### Finding the strain along [0001] under uniaxial stress that gives Al3Ni2 (R-3m) a target volume per atom

We look for the strain along [0001] under uniaxial stress at which Al3Ni2 (R-3m) has a volume per atom of 13.71 Å³, within 0.01 Å³, and run PBE calculations in VASP 6.6.1 to find it. A run is possible at -1, 0, +1 and +2 %, and at no setting in between or beyond.

At 0 %, the first calculation yields 13.75 Å³.

Because the value is too high and stretching a crystal usually gives it more volume, the search chooses −1 % next. That run returns 13.71 Å³. The search stops at −1 %, where the value of 13.71 Å³ meets the target of 13.71 Å³.